Search over biaxial strain in the (010) plane for a given volume per atom of W4Si5Ge3 (Cm)

For W4Si5Ge3 (Cm), the biaxial strain in the (010) plane is sought at which the volume per atom equals 14.498 Å³ within 0.040 Å³. The search uses AM05 as implemented in SIESTA. Runs may be carried out at 0, +1.2, +2.4 and +3.6 %, and at no other settings.

At 0 %, the starting point, the result is 13.963 Å³. It is known that stretching a crystal usually gives it more volume. With the present value too low, the search therefore moves to +2.4 %, which returns 14.526 Å³.

That lies within tolerance of the target of 14.498 Å³, and the search stops after two runs. Interpolation between the results puts the setting for exactly 14.498 Å³ at approximately +2.28 %.